This entry searches 13 crystals of four elements for a formation energy of -1.9859 eV/atom, allowing a deviation of 0.1000 eV/atom. Each candidate is calculated separately with PBEsol in SIESTA. Known in advance for all candidates is the mean atomic mass, as listed here:

| candidate | mean atomic mass (u) |
|---|---|
| CaPt6PbO8 (Pm-3) | 96.61 |
| La2ZrZnO6 (Fm-3m) | 53.04 |
| LaTiAl2O6 (P-3m1) | 33.67 |
| CaSn2PbO6 (P4/mmm) | 58.07 |
| LuAl2InO6 (P4/mmm) | 43.97 |
| MgZn4HgS6 (R3m) | 56.56 |
| AlIn6As2P5 (R3m) | 72.90 |
| Cs2ScCuCl6 (P-3m1) | 58.70 |
| Y2Au2S3O (Pm) | 85.49 |
| TiMo2SnSe8 (C2/m) | 82.52 |
| TiTaNb2O8 (Cm) | 45.22 |
| AlIn4Sb3As2 (R3m) | 100.14 |
| Lu3CuTe2S3 (P-62m) | 104.43 |

For crystals of four elements, previous results indicate that the formation energy is mostly higher where the mean atomic mass is higher. The choice of the next candidate is based on this trend.

The first calculation concerns Y2Au2S3O, and the result is -1.4961 eV/atom. A lower mean atomic mass is called for, as the last value was too high. For AlIn6As2P5, with a mean atomic mass of 72.90 u, the calculation gives -0.2312 eV/atom. The calculation for AlIn6As2P5 does not follow the rule of thumb, as the result moves away from the target. Other factors besides the mean atomic mass are evidently involved, and further candidates are considered. As the result exceeds the target, the next candidate should have a lower mean atomic mass. LuAl2InO6, with 43.97 u, gives -2.6033 eV/atom. According to a linear estimate, a mean atomic mass of approximately 51.50 u should meet the target. The nearest of the remaining crystals is La2ZrZnO6, whose mean atomic mass is 53.04 u, and the calculation gives -3.0277 eV/atom. This runs counter to the guiding tendency: La2ZrZnO6 is further from the target than before. The mean atomic mass accounts for the result only in part, and the search continues. Being too low, this result points to a crystal with a higher mean atomic mass. The choice falls on Cs2ScCuCl6 (58.70 u), which yields -2.0337 eV/atom. This crystal therefore meets the requirement, and the search ends.